Finding the biaxial strain in the (110) plane that gives SrCaRu2O6 (I-42m) a chosen in-plane stress

For SrCaRu2O6 (I-42m), we look for the biaxial strain in the (110) plane that gives an in-plane stress of -6.05 GPa (within 0.60 GPa). Calculations with PBEsol in the unnamed code will tell us. Runs are possible at -2, -1, +1 and +2 %, and at no other setting.

The first run is at -1 %. It gives -3.20 GPa. We are too high at the moment. Recall that more stretching needs more tensile stress. This points us to -2 %, which gives -5.73 GPa. That is within the tolerance, so the search ends.